This search covers 13 crystals that contain lanthanum and targets a bulk modulus of 106.16 GPa within 5.00 GPa. The bulk modulus is calculated for each candidate in turn, with SevenNet-0 in SevenNet.

For each candidate, the formation energy is already known from earlier calculations:

| candidate | structure | formation energy (eV/atom) |
|---|---|---|
| KLaZrSnO6 | I4/mmm | -2.677 |
| La4BiSb | I4mm | -0.834 |
| LaCeCu2Sn2 | P-3m1 | -0.550 |
| LaAgO2 | R-3m | -2.238 |
| LaAl2BiO6 | P4/mmm | -2.691 |
| CsLaPb2O6 | P4/mmm | -1.599 |
| LiLa3In4 | I4mm | -0.496 |
| LaSc2BiO6 | P-3m1 | -2.933 |
| La2AlGaO6 | C2/m | -3.024 |
| Li3LaSbP | P3m1 | -0.924 |
| LaCuO3 | cubic perovskite | -2.022 |
| La2MnCoSi2 | P-4m2 | -0.619 |
| LaLuTa2O8 | P-1 | -3.292 |

In earlier results for crystals that contain lanthanum, candidates with a higher formation energy were mostly those with a lower bulk modulus. This informs which one we try next.

1. Our first calculation, for Li3LaSbP, yields 50.32 GPa.
2. Since the value falls short, we try LaCuO3, whose formation energy is lower at -2.022 eV/atom. It gives 177.47 GPa.
3. The last two results point, on a straight line, to a formation energy of about -1.406 eV/atom. The nearest remaining crystal is CsLaPb2O6, with -1.599 eV/atom, giving 104.17 GPa.

That matches the target of 106.16 GPa, so this is the crystal sought.